Matching a wanted net spin moment per atom among crystals that contain iron

I had 15 crystals that contain iron and wanted one with a net spin moment per atom of 0.36 μB, give or take 0.06 μB. Using r2SCAN in VASP 6.6.1, I calculated the net spin moment per atom for one candidate after another. The atomic positions and cells had been relaxed with PBEsol before I ran these calculations. For each candidate, the density of states near the Fermi level is known from earlier calculations. Here are the values.

| candidate | DOS within 0.2 eV of the Fermi level (states/eV per atom) |
|---|---|
| FeNi2 (P2/m) | 0.7 |
| Ba2FeWO6 (Fm-3m) | 0.2 |
| FeNi3Pt4 (P4mm) | 0.9 |
| InFeO3 (cubic perovskite) | 0.4 |
| MnFeNi (Pmmm) | 1.0 |
| Fe4CoPd (Pm) | 0.6 |
| Fe3Co2Ni (P4/mmm) | 0.8 |
| Fe2SnPbO6 (Fm-3m) | 0.3 |
| Fe2BiSbO6 (R3) | 0.4 |
| FeRuBi2O6 (P4/mmm) | 0.2 |
| VFeC (P3m1) | 0.7 |
| FeNiO2 (P4/mmm) | 0.6 |
| FeCo2Pt (Pmmm) | 0.8 |
| MnFe2Ni3 (P2/m) | 0.6 |
| ZnFeO2 (P-6m2) | 0.7 |

For crystals that contain iron, earlier results show a clear tendency: a higher density of states near the Fermi level mostly comes with a larger net spin moment per atom. I let this guide the choice. First up is FeNi3Pt4, with a net spin moment per atom of 0.88 μB. The value is too high, so the next candidate has a lower density of states near the Fermi level: FeNi2, at 0.7 states/eV per atom, giving 1.42 μB. The rule of thumb failed for FeNi2, whose result moved away from the target. So the density of states near the Fermi level is only part of the picture, and I continued. Since the value is too high, I chose Ba2FeWO6, with a density of states near the Fermi level of 0.2 states/eV per atom, which is lower. The result is 0.40 μB. With this, the search is over: this crystal is the one I was after.